The task: find the pressure at which the change in volume per atom of ZrSnSe4 (Cmmm) comes to −4.3 %, within 0.3 %. The runs use PET-OMAD-S in UPET 0.3.1. The choice of settings is fixed. Calculations can be done at 1.5, 3, 4.5 and 6 GPa, and at no other values.

The first run, at 1.5 GPa, gives −2.4 %. The first run used the setting at one end of the range. Its result was too high. Only settings on one side remain, so 3 GPa comes next. It gives −4.4 %. The result matches −4.3 % within the tolerance. We stop here. For exactly −4.3 %, interpolation between runs gives about 2.92 GPa.